We screened 11 films with (11-20) faces for an ionisation energy of 6.478 eV, within 0.200 eV, by calculating one candidate at a time with PBE0@PBE in GPAW. All calculations used structures previously relaxed with r2SCAN.

Prior calculations supplied the band gap for the candidates, which is tabulated as follows.

```
candidate        crystal structure   film  band gap (eV)
InAlSb2(11-20)                P3m1  8.9 Å            2.2
MgZnSe2(11-20)                P3m1  8.3 Å            4.1
Cs2O(11-20)                   R-3m  6.2 Å            2.7
GeSnSeS(11-20)                 R3m  6.0 Å            1.9
In2AsP(11-20)                 P3m1  8.4 Å            2.5
Al2GaAs3(11-20)               P3m1  6.0 Å            1.6
Cd2HgS3(11-20)                P3m1  4.1 Å            3.4
BaMgC2O6(11-20)               R-3m  5.0 Å            6.5
NaSnP(11-20)                P6_3mc  7.9 Å            2.2
CdTe(11-20)               wurtzite  9.2 Å            3.0
RbBrO3(11-20)                  R3m  9.2 Å            6.6
```

Earlier results for films with (11-20) faces showed that those with a larger band gap mostly had a higher ionisation energy. This trend guided the choice of candidates. We began with MgZnSe2(11-20), which gave 7.066 eV. To lower the result, we selected Cd2HgS3(11-20), whose band gap of 3.4 eV was smaller, and obtained 6.819 eV. A linear estimate based on the last two results gave a band gap of about 2.4 eV. The candidate In2AsP(11-20), with 2.5 eV, was closest and resulted in 5.931 eV. From a straight line through the two latest results, the target was expected near a band gap of 3.1 eV. We therefore calculated CdTe(11-20), with 3.0 eV, and obtained 6.241 eV. The search terminated after four runs without identifying the wanted crystal. Its band gap was constrained by the results and the guiding rule to lie between 3.0 eV and 3.4 eV, yet the untried candidates all lay outside this range. The result closest to it was 6.241 eV, obtained for CdTe(11-20).